## Share of Ge replaced by Si needed for the target band gap of ZnGeN2 (P2_1/c)

The task is to find the share of Ge replaced by Si giving ZnGeN2 (P2_1/c) a band gap of 2.970 eV, to within 0.080 eV. Runs are done with PBE in the unnamed code. Runs are possible only at 0, 25, 50, 75 and 100 %.

The first result, at 50 %, is 2.233 eV.

This falls short of the target. To learn the direction, we run at 25 % and get 1.825 eV.

By a straight line through the last two points, the target lies near 95 %. At 100 %, the closest available, the result is 2.987 eV.

This is within tolerance of the target, so the search ends.